The target is a volume per atom of 15.195 Å³ for Ba3ZrSn2O9 (P4/mmm), with a tolerance of 0.040 Å³. The setting varied is the biaxial strain in the (001) plane. Each run uses SevenNet-0 in SevenNet 0.13.0. Calculations could be carried out at -1.2, 0, +1.2 and +2.4 % and at no other settings.

Run one is at 0 %, with a result of 14.939 Å³. The value obtained so far is too low. Since stretching a crystal usually gives it more volume, the search moves to +1.2 %. This run gives 15.185 Å³. The result falls within the tolerance. In total, the search took two runs.